This page tracks a search: what pressure brings the volume per atom of HfVWC3 (P-3m1) to 10.20 Å³, to within 0.03 Å³? The calculations use PBE in the unnamed plane-wave code. The workflow accepts only 0, 5, 10 and 15 GPa as settings, so the answer has to come from this list.

Our first run uses 5 GPa and returns 10.45 Å³.

With the value too high, we turn to 15 GPa, because pressure lowers the volume per atom. This run gives 10.14 Å³.

The runs at 5 GPa and 15 GPa enclose the target, so we pick 10 GPa between them and obtain 10.29 Å³.

No setting reaches 10.20 Å³ within the tolerance. The target lies between the results for 10 GPa and 15 GPa, but neither comes close enough. The closest is 15 GPa, with 10.14 Å³. A straight line between the two results reaches 10.20 Å³ at about 13.0 GPa.